# Search over strain along [010] under uniaxial stress for a target band gap of AlIn3N4 (Pm)

Task: find the strain along [010] under uniaxial stress at which AlIn3N4 (Pm) has a band gap of 0.630 eV ± 0.005 eV, using r2SCAN in VASP. Geometries come from an earlier relaxation with PBE. No setting other than -2.25, -1.5, -0.75 and 0 % can be run.

We start at -2.25 % and obtain 0.567 eV.

An extreme setting was tried first. Its result falls short of the target, which leaves settings on one side only. Next: -0.75 %, with 0.629 eV. The result is close enough to 0.630 eV, and the search ends here.